Which of 14 crystals of space group P3m1 that contain antimony has a shear modulus of 22.8 GPa, within 2.0 GPa? We calculate the shear modulus for one candidate at a time with PBEsol in Quantum ESPRESSO. Earlier calculations provide the following values of the volume per atom for the candidates.

```
candidate  volume per atom (Å³)
InAlSb2                   31.74
AlIn2Sb3                  32.60
InBSbP                    21.40
AlInSbP                   26.85
B3SbAs2                   14.99
Al2SbAs                   25.91
AlGa2SbP2                 22.88
Al3SbAs2                  24.89
GaBSbP                    18.93
GaAlSb2                   28.75
AlBSbP                    19.26
Al2GaSb3                  28.90
Al4Sb3As                  27.52
Al3SbAsP                  23.96
```

The search draws on earlier results for crystals of space group P3m1 that contain antimony, which show that a larger volume per atom mostly comes with a lower shear modulus.

A calculation on AlGa2SbP2 opens the search and returns 38.8 GPa.

Too high, so we turn to AlInSbP, whose volume per atom of 26.85 Å³ is larger. It gives 25.7 GPa.

Joining the last two results by a straight line gives a volume per atom of roughly 27.73 Å³. We take Al4Sb3As (27.52 Å³), the nearest candidate left, and obtain 29.9 GPa.

The result for Al4Sb3As increases the distance to the target, against expectation from its volume per atom. The search proceeds with other candidates. To bring the result down toward the target, we choose a larger volume per atom: Al2GaSb3 with 28.90 Å³, giving 30.1 GPa.

The value for Al2GaSb3 departs from the target instead of approaching it, so the volume per atom alone does not guide the search reliably. Further candidates follow. To bring the result down toward the target, we choose a larger volume per atom: InAlSb2 with 31.74 Å³, giving 24.0 GPa.

That identifies the crystal in question, which ends the search after five runs.